Among 14 crystals of space group Fmm2, the search is for one with a band gap of 1.333 eV within 0.050 eV, using HSE06 calculations in VASP, one candidate at a time. Relaxation of the crystal structures had been done beforehand with PBEsol.

The table below lists the mean atomic mass, already known, for each candidate.

\begin{tabular}{lr}
\hline
candidate & mean atomic mass (u) \\
\hline
Cs2Au2Br3Cl3 & 101 \\
CuAg2SbSe4 & 90 \\
Ca2Ti2S3O3 & 32 \\
Rb2Ti2Au2PN3 & 73 \\
Al2GaInSb2As2 & 79 \\
In8AsN7 & 68 \\
Cu2HgSnTe4 & 120 \\
Cs2Cu2Br3Cl3 & 74 \\
Na2Ga2Te3Se & 81 \\
Ca12Bi2Sb3PO3 & 64 \\
Na4AgAu3Te2Se2 & 100 \\
Cu3SbTe4 & 103 \\
Al3InSb2As2 & 74 \\
Cs2Ag2Br3Cl3 & 83 \\
\hline
\end{tabular}

Earlier results for crystals of space group Fmm2 show that those with a higher mean atomic mass mostly have a smaller band gap, and this guides the choice.

First in line is Cu2HgSnTe4, whose band gap is 0.374 eV.

This is too low, so a crystal with a lower mean atomic mass is next: Cs2Ag2Br3Cl3, with 83 u. It gives 0.000 eV.

The result for Cs2Ag2Br3Cl3 moved away from the target, against the rule of thumb, so the mean atomic mass is not all that counts. The search continues. With the result too low, Ca2Ti2S3O3 is chosen for its lower mean atomic mass of 32 u. It yields 1.330 eV.

Thus the crystal being looked for is found after three runs.